### The density of Fe2Co (Fmmm) as a function of biaxial strain in the (001) plane, with a search for a target value

Here I determine, with PBE calculations in Quantum ESPRESSO 7.5, the biaxial strain in the (001) plane at which Fe2Co (Fmmm) has a density of 8.29 g/cm³ within 0.02 g/cm³. My calculations cover -3, -2, -1 and 0 % and nothing else.

I start at -3 %, which gives 8.53 g/cm³.
So far the result is too high, and stretching a crystal usually lowers its density. I therefore tried -1 % next and got 8.30 g/cm³.
This result is within the tolerance, which ends the search after two runs.